At which biaxial strain in the (001) plane does the density of Cs4SnS4 (P-43m) come to 3.77 g/cm³, within 0.01 g/cm³? This question is addressed by PBEsol calculations performed with VASP. The settings considered here are limited to 0, +1.2, +2.4 and +3.6 %.

At 0 %, the first run returns 3.89 g/cm³. The present value is too high. Because stretching a crystal usually lowers its density, the appropriate next setting is +1.2 %, and this yields 3.83 g/cm³. A linear estimate based on the last two runs places the target near +2.4 %. The closest setting available is +2.4 %, which yields 3.77 g/cm³. The target is reproduced within the tolerance, and the search terminates at this point.